We look for a crystal with a maximum atomic spin moment of 2.79 μB, within 0.10 μB, among 8 films with (110) faces, calculating one candidate after another with LDA in Quantum ESPRESSO 7.5. The crystal structures had already been relaxed with PBE before these calculations were made.

The table that follows sets out the density of states near the Fermi level for each candidate, taken from earlier calculations.

| candidate | crystal structure | film | DOS within 0.2 eV of the Fermi level (states/eV per atom) |
|---|---|---|---|
| NiPt(110) | P4/mmm | 9.6 Å | 1.7 |
| VCrBC(110) | – | 8 Å, Cr at the surface | 0.7 |
| Fe2CoAu(110) | Pmmm | 8.7 Å | 1.1 |
| AlFe(110) | CsCl type | 10.2 Å | 1.1 |
| FeNi2(110) | I4/mmm | 8.9 Å | 1.0 |
| MnNi2Si(110) | – | 8 Å, Mn at the surface | 0.6 |
| MnO(110) | rock salt | 9.4 Å | 0.7 |
| MnFeNi4Si2(110) | – | 8 Å, Fe at the surface | 0.9 |

Looking at earlier results for films with (110) faces, a higher density of states near the Fermi level generally comes with a smaller maximum atomic spin moment. This trend, limited to films with (110) faces, shapes the search. The search opens with MnFeNi4Si2(110), and the result is 3.05 μB. The last result is too high. Going to a higher density of states near the Fermi level means FeNi2(110), with 1.0 states/eV per atom, and its result is 2.95 μB. Since the value is above the target, a crystal with a higher density of states near the Fermi level comes next. Fe2CoAu(110), whose density of states near the Fermi level is 1.1 states/eV per atom, yields 2.74 μB. That settles it: this is the crystal that meets the target of 2.79 μB.